Finding the pressure that gives InPd (CsCl type) a chosen Fermi velocity

For InPd (CsCl type), we look for the pressure that gives a Fermi velocity of 11.629 ×10⁵ m/s, to within 0.040 ×10⁵ m/s. Each run is an rSCAN calculation in VASP. We can carry out runs at 0, 2.5, 5, 7.5 and 10 GPa and at no other settings.

Starting at 7.5 GPa, we find 11.933 ×10⁵ m/s.
This is too high, and a single run does not tell us which way to go. A second run at 5 GPa gives 11.787 ×10⁵ m/s.
A straight line through the last two runs reaches the target at about 2.3 GPa. The nearest setting available is 2.5 GPa, which gives 11.606 ×10⁵ m/s.
The search is finished, since this value is close enough to 11.629 ×10⁵ m/s. It took three runs.

The table below lists all runs described above, in the order in which they were carried out.

```
pressure (GPa)  mean Fermi velocity (×10⁵ m/s)
7.5                                     11.933
5                                       11.787
2.5                                     11.606
```